The share of In replaced by Al is varied for GaIn3AsP3 (Cm). The aim is a volume per atom of 23.300 Å³, with a tolerance of 0.200 Å³. The unnamed code computes each run with PBEsol. The available settings are 0, 33.3, 50, 83.3 and 100 %. No others can be used.

A run at 0 % comes first. It returns 24.659 Å³.

An extreme setting was tried first. The value there is too high. Only one direction is left open. Setting 33.3 % is run next. It yields 23.342 Å³.

The result is close enough to 23.300 Å³. No further run is needed.